Matching a target effective hole mass within crystals of space group Imma

We calculate the effective hole mass of 16 crystals of space group Imma one by one with r2SCAN in VASP until one reaches 0.666 mₑ within 0.100 mₑ. Earlier calculations provide the band gap of each candidate, listed below.

| candidate | band gap (eV) |
|---|---|
| LiBiTeO6 | 0.747 |
| LiBiI4 | 2.029 |
| LiMoBiO6 | 1.809 |
| BaLiCuO2 | 2.440 |
| Sr3SiS | 0.804 |
| BaPdS2 | 0.446 |
| BaZrTi2O7 | 2.877 |
| Al2CdS2O2 | 1.701 |
| CsSnI2Br | 0.460 |
| MgAlInO4 | 3.382 |
| Sr3SiO | 0.406 |
| Ca3SiS | 0.872 |
| BaSrCl2F2 | 6.197 |
| GeSn3Se4 | 0.566 |
| BaHfSn2O7 | 2.850 |
| Ca3SiO | 0.324 |

The search relies on earlier results for crystals of space group Imma, in which a larger band gap mostly comes with a larger effective hole mass.

1. We start with MgAlInO4, which gives 1.424 mₑ.
2. Too high. We therefore turn to LiBiI4, whose band gap is smaller at 2.029 eV, and obtain 0.779 mₑ.
3. The linear estimate through the last two points is a band gap of 1.792 eV. The nearest candidate still open is LiMoBiO6, with 1.809 eV. The result is 3.496 mₑ.
4. For LiMoBiO6, the value moves the wrong way despite its band gap. So band gap is not the only factor, and the search continues. We are above the target and move to a smaller band gap: Ca3SiO, at 0.324 eV, yields 0.098 mₑ.
5. By linear estimate from the last two results, the target lies near a band gap of 0.572 eV. The closest remaining candidate, GeSn3Se4 at 0.566 eV, gives 0.136 mₑ.
6. The result is too low, so we move to a crystal with a larger band gap: Al2CdS2O2, with 1.701 eV. It gives 0.569 mₑ.

This crystal is the one the search looks for, so it ends here.